Out of 9 crystals that contain copper, one is sought whose maximum zone-centre phonon frequency without LO shift equals 486.5 cm⁻¹ within 20.0 cm⁻¹. The maximum zone-centre phonon frequency without LO shift is computed candidate by candidate with RPBE in SIESTA. The mean atomic mass is already known for every candidate. The table below lists it.

\begin{tabular}{lr}
\hline
candidate & mean atomic mass (u) \\
\hline
Zr4Cu3Ir (P4/mmm) & 93.5 \\
Rb4CuPBr3 (P-6m2) & 75.1 \\
Rb4CuAsBr3 (P-6m2) & 80.0 \\
ScGaCu2O4 (P-3m1) & 38.2 \\
Al3Cu (C2/m) & 36.1 \\
Li5CuSO2 (P4/mmm) & 18.0 \\
K2CuBiBr6 (Fm-3m) & 83.0 \\
GaInCu2O4 (P-3m1) & 47.0 \\
Nb4Cu3Ir (P4/mmm) & 94.3 \\
\hline
\end{tabular}

Among crystals that contain copper, a higher mean atomic mass mostly goes with a smaller value of the maximum zone-centre phonon frequency without LO shift, according to earlier results. The search uses this relation. The first candidate is Zr4Cu3Ir. Its maximum zone-centre phonon frequency without LO shift comes out as 207.4 cm⁻¹. The result is below the target. Moving to a lower mean atomic mass leads to GaInCu2O4, whose mean atomic mass is 47.0 u. The calculation gives 657.0 cm⁻¹. The value exceeds the target, so the search moves to a higher mean atomic mass. The next candidate, Rb4CuPBr3, has 75.1 u. It yields 474.1 cm⁻¹. This crystal meets the target of 486.5 cm⁻¹ within the tolerance. Three runs were needed in total.